**Target formation energy among crystals of space group I4mm**

Target: formation energy of -1.97 eV/atom (tolerance 0.08 eV/atom). Candidates: 9 crystals of space group I4mm. Method: PBEsol, VASP, one candidate per run.

Earlier calculations give the following mean nearest-neighbour distance for each candidate.

```json
[
  {"candidate": "AlGaInN3", "mean nearest-neighbour distance (Å)": 2.000},
  {"candidate": "HfCrAlN3", "mean nearest-neighbour distance (Å)": 2.031},
  {"candidate": "Fe2Co2NiRu", "mean nearest-neighbour distance (Å)": 2.470},
  {"candidate": "Ni2Pt2SiGe3", "mean nearest-neighbour distance (Å)": 2.437},
  {"candidate": "Nb2VCN2", "mean nearest-neighbour distance (Å)": 2.093},
  {"candidate": "CrW3O12", "mean nearest-neighbour distance (Å)": 1.783},
  {"candidate": "CoNiRu", "mean nearest-neighbour distance (Å)": 2.478},
  {"candidate": "GdAl3Ni", "mean nearest-neighbour distance (Å)": 2.469},
  {"candidate": "HfCuPbO4", "mean nearest-neighbour distance (Å)": 2.067}
]
```

In earlier results for crystals of space group I4mm, mean nearest-neighbour distance and formation energy mostly rise together: a larger mean nearest-neighbour distance means a higher formation energy. This informs which candidate is tried.

1. For CoNiRu, the first candidate, the calculation gives 0.14 eV/atom.
2. The result exceeds the target. The next choice, CrW3O12, has a smaller mean nearest-neighbour distance of 1.783 Å and gives -1.99 eV/atom.

This crystal fits the search, which ends after two runs.